For Li2O (antifluorite), the task is to locate the share of O replaced by Se that gives a mean nearest-neighbour distance of 1.98 Å, with a tolerance of 0.03 Å. The runs are done with PBEsol in Quantum ESPRESSO 7.5. Runs exist for 0, 25, 75 and 100 % and for no other settings, so the question has to be answered on this grid.

We start at 25 % and obtain 2.13 Å. This value lies above the target. One run alone does not tell us in which direction to go, so we try 75 % next and obtain 2.30 Å. Since the last step took us the wrong way, we go to the other side, to 0 %, and obtain 1.98 Å. This result is close enough to the target of 1.98 Å, and the search stops after three runs.